# Which of the crystals that contain gallium comes closest to a target minimum direct gap

Which of these 14 crystals that contain gallium has a minimum direct gap of 1.9 eV, give or take 0.1 eV? One candidate at a time, LDA (VWN) calculations in FLEUR answer that. Structures came from an earlier relaxation with r2SCAN.

Below is the mean atomic mass of each candidate, which is known in advance.

| candidate | structure | mean atomic mass (u) |
|---|---|---|
| Li2GaInS4 | I-42m | 40.8 |
| AlGa2N3 | Imm2 | 34.7 |
| Ga3As2P | Cc | 65.0 |
| Ga2CdSe4 | I-4 | 81.1 |
| Ga2BSbAs2 | P3m1 | 70.3 |
| Ga3InP4 | P-43m | 56.0 |
| GaS | Pnnm | 50.9 |
| InGaZnO4 | R3m | 44.8 |
| Al5GaN6 | P4/mmm | 24.1 |
| ScZnGaO4 | R3m | 34.9 |
| NbGaF6 | R-3 | 34.6 |
| Y2ScGaN4 | Cm | 43.6 |
| ZnGa2O4 | spinel | 38.4 |
| CaGa2Se4 | I-4 | 70.8 |

To pick the next candidate, it helps that earlier results for crystals that contain gallium show the minimum direct gap mostly falling as the mean atomic mass rises: a higher mean atomic mass tends to mean a smaller minimum direct gap.

The first candidate is Al5GaN6, and its minimum direct gap comes out as 3.2 eV. With the last result too high, GaS follows (mean atomic mass 50.9 u, which is higher), and it gives 1.9 eV. With that, the search is over, since this crystal meets the target within tolerance.